The task is to find the biaxial strain in the (100) plane at which B3As2P (Imm2) has a mean nearest-neighbour distance of 1.9959 Å, to within 0.0010 Å. The mean nearest-neighbour distance is calculated with PBEsol+D3(BJ) in Quantum ESPRESSO 7.5. The available settings are 0, +0.8, +1.6 and +2.4 %, and no other values can be run.

The search begins with a run at +0.8 %, which gives 1.9864 Å.

The value so far is too low. Since stretching a crystal usually moves its atoms apart, the next setting to try is +1.6 %, which gives 1.9953 Å.

The search is therefore complete after two runs, with the result within the tolerance.